A value of the pressure is sought for which Nb (bcc) has a mean nearest-neighbour distance of 2.77 Å, within 0.01 Å. The mean nearest-neighbour distance is calculated with MS2 using VASP 6.6.1. Calculations are available only at the settings 0, 4, 8 and 16 GPa.

At 4 GPa, a value of 2.83 Å is obtained. A value that is too high has been obtained up to this point. Given that pressure usually brings the atoms closer together, the next run is made at 16 GPa. The result is 2.77 Å. The target of 2.77 Å is thus reached within the tolerance, and the search ends here.